### Matching a target lattice parameter c in K2S3 (Cmc2_1) through the share of S replaced by Se

To find the share of S replaced by Se at which the lattice parameter c of K2S3 (Cmc2_1) comes to 7.43 Å (within 0.01 Å), I ran PET-MAD-S 1.6 calculations in UPET 0.3.1. Runs were only possible at 0, 33.3, 50 and 83.3 %, so the answer is limited to those points.

Starting at 33.3 %, the result is 7.51 Å.

To see which way to go from a value that is too high, a second run at 0 % is needed. It gives 7.43 Å. That matches 7.43 Å within tolerance, so the search is done.